Goal: among 9 crystals of the Cu3Au type, find one whose density is 8.94 g/cm³ within 0.40 g/cm³. Method: LDA calculations in VASP, one candidate after another. For every candidate, the mean atomic mass is already known. It is listed in the table below.

| candidate | mean atomic mass (u) |
|---|---|
| SrTl3 | 175.19 |
| Sc3Al | 40.46 |
| Fe3Ge | 60.04 |
| PtMo3 | 120.73 |
| YbAl3 | 63.50 |
| Pd3Re | 126.37 |
| ZrH3 | 23.56 |
| HfRe3 | 184.28 |
| La3Pb | 155.98 |

For crystals of the Cu3Au type, earlier results give a useful rule: when the mean atomic mass is higher, the density is mostly higher too. The choice below follows this rule.

The first candidate is Pd3Re. Its density comes out as 14.88 g/cm³.

The result is above the target. The next choice is a crystal with a lower mean atomic mass: Fe3Ge, at 60.04 u. It gives 9.00 g/cm³.

This matches the target of 8.94 g/cm³ within the tolerance, so this crystal is the one we are looking for.